We want to find the biaxial strain in the (100) plane at which the minimum direct gap of TiO2 (Pnma) reaches 4.176 eV, within 0.006 eV. To answer this, we run HSE06 calculations in the unnamed plane-wave code. Calculations can be run only at the settings -1, 0, +1 and +2 %.

The first run, at 0 %, gives 4.270 eV.

We are too high so far, but one point alone does not show the direction. A run at +1 % gives 4.233 eV.

Fitting a straight line to the last two points, we expect the target at roughly +2.5 %. The closest available choice, +2 %, yields 4.179 eV.

With this, the target of 4.176 eV is met within the tolerance, and we stop.